The aim is to find the strain along [001] under uniaxial stress at which the volume per atom of CoCuAu2Sn4 (P2/m) comes to 19.83 Å³, within 0.01 Å³, using r2SCAN calculations in VASP. Calculations can be carried out only at the following settings: -0.75, 0, +0.75 and +1.5 %.

At 0 %, the first run gives 19.89 Å³.

It is known that stretching a crystal usually gives it more volume. With the current value too high, the search moves to −0.75 %, and the run returns 19.83 Å³. This meets the target of 19.83 Å³ within the tolerance, and no further runs are needed after two runs.